## V2ZnO6 (C2/m): setting the strain normal to the plane by biaxial strain in the (010) plane

At which biaxial strain in the (010) plane does the strain normal to the plane of V2ZnO6 (C2/m) reach -1.14 %, within 0.20 %? Calculations with PBEsol in VASP answer this. Sampling is restricted to -3, -1.5, +1.5 and +3 %, with nothing in between.

Starting at +3 % yields -2.26 %. So far the result is too low. Because a crystal that is stretched in a plane usually gets thinner across it, the search turns to -1.5 %. The run there gives 1.07 %. A straight line through the last two runs reaches the target at about +1.5 %. The nearest available setting, +1.5 %, gives -1.10 %. The target of -1.14 % is met within the tolerance, and the search is complete after three runs.